We ask at which pressure the density of Pb4SeS3 (R-3m) reaches 7.9 g/cm³, within 0.1 g/cm³. MACE-MPA-0 calculations in MACE answer this. Calculations are available only at 0, 1.5, 3 and 6 GPa.

We start at 0 GPa. This gives 7.4 g/cm³.

The value so far is too low. Since pressure raises the density, the next run uses 3 GPa. It gives 7.9 g/cm³.

The target is reached within the tolerance. In total, two runs were made.